Finding the strain along [1-100] under uniaxial stress that gives CuCl (wurtzite) a set uniaxial stress

Using PW91 in VASP, we searched for the strain along [1-100] under uniaxial stress giving a uniaxial stress of 0.602 GPa for CuCl (wurtzite), to within 0.060 GPa. The search was limited to the settings for which runs were possible, namely -2, -1, +1 and +2 %.

We started at +1 %, which gave 0.303 GPa.

Because more stretching needs more tensile stress, and the value so far was too low, we moved to +2 %. It gave 0.611 GPa.

This was within the tolerance, and the search ended after two runs.